**A target formation energy among crystals of space group P4_2/mcm**

Here the search runs over 8 crystals of space group P4_2/mcm, seeking a formation energy of −1.077 eV/atom within 0.100 eV/atom. We compute one candidate at a time, with r2SCAN in GPAW 26.7.0.

The table below gives the known mean atomic mass of each candidate.

| candidate | mean atomic mass (u) |
|---|---|
| Cs2TiAg2Te4 | 115.54 |
| K2TiAg2Te4 | 94.69 |
| Sc2O3 | 27.58 |
| Y2O3 | 45.16 |
| Sb2O3 | 58.30 |
| Bi2O3 | 93.19 |
| LaAl2BiO6 | 49.78 |
| FeGePb | 111.89 |

Earlier results for crystals of space group P4_2/mcm show that those with a higher mean atomic mass mostly have a higher formation energy. This guides the choice of the next candidate.

1. The search begins with Sc2O3, which gives −3.404 eV/atom.
2. To bring the value up, we pick Bi2O3, whose mean atomic mass of 93.19 u is higher. This yields −1.096 eV/atom.

This is the crystal we were looking for, and the search ends here.